One of 9 crystals of space group Imm2 that contain phosphorus is to be found whose band gap is 1.303 eV, to within 0.060 eV. LDA calculations in Quantum ESPRESSO treat one candidate at a time. Earlier calculations give the volume per atom of each candidate:

| candidate | volume per atom (Å³) |
|---|---|
| In3SbAsP | 28.343 |
| AlGa2P3 | 19.748 |
| Al3SbAsP | 23.400 |
| P3N5 | 9.051 |
| B3SbAsP | 13.922 |
| Al3As2P | 21.561 |
| In3As2P | 26.452 |
| AlIn2P3 | 22.971 |
| Ga3SbAsP | 22.947 |

The choice uses a trend from earlier results for crystals of space group Imm2 that contain phosphorus: where the volume per atom is larger, the band gap is mostly smaller. In3SbAsP is calculated first and gives 0.000 eV. Since the value is too low, the next candidate has a smaller volume per atom: AlGa2P3, with 19.748 Å³. Result: 1.421 eV. A straight line through the last two results puts the target at a volume per atom of about 20.462 Å³. Of those left, Al3As2P (21.561 Å³) is nearest and gives 1.287 eV. With this result the target 1.303 eV is met, and this crystal is the answer.